# Tuning the minimum direct gap of SiO2 (P6_222) by strain along [0001] under uniaxial stress

Using VASP and r2SCAN, a series of runs was performed on SiO2 (P6_222) to locate the strain along [0001] under uniaxial stress at which its minimum direct gap equals 6.483 eV within 0.008 eV. The available settings are limited to 0, +1, +2 and +3 %.

Starting at +3 %, the calculation returns 6.314 eV. The value from the first run, taken at an end of the range, was too low. Since the search cannot go further in that direction, it proceeds to +2 %, where the value is 6.375 eV. The last two runs, joined by a straight line, point to approximately +0.2 %. At 0 %, the closest available setting, the value is 6.484 eV. This agrees with the target of 6.483 eV within the tolerance, and the search ends after three runs.